Selecting a crystal from crystals of space group Cmc2_1 by its band gap

The question in this part is which of 8 crystals of space group Cmc2_1 has a band gap of 2.6 eV, within 0.2 eV, where the band gap is calculated for one candidate at a time with LAK in VASP. Before these calculations, the structures of the crystals had been relaxed with a different method, PBE.

The mean atomic mass of every candidate is already known and is listed in the table below.

```
candidate  mean atomic mass (u)
La2Ti2O7                   44.1
LaTaN2F2                   64.3
HfSiTe4                   119.5
LiSi2N3                    17.5
Si2N2O                     20.0
Cd3Se2S                    87.9
AlIn2N3                    49.8
PdBi                      157.7
```

Since earlier results for crystals of space group Cmc2_1 show that a higher mean atomic mass generally comes with a smaller band gap, this was used as a guide in the search. The first candidate is LaTaN2F2, whose band gap comes out as 2.9 eV. Since the result is too high, I chose a crystal with a higher mean atomic mass next, namely HfSiTe4 (119.5 u), and it gives 0.8 eV. A linear estimate from the last two results places the target near a mean atomic mass of 72.2 u. Among the candidates left, Cd3Se2S is closest at 87.9 u, and its result is 1.4 eV. Because none of the untried candidates has a mean atomic mass between 64.3 u and 87.9 u, which is where the results and the search rule place the wanted crystal, we stopped after three runs. The closest value belonged to LaTaN2F2, namely 2.9 eV.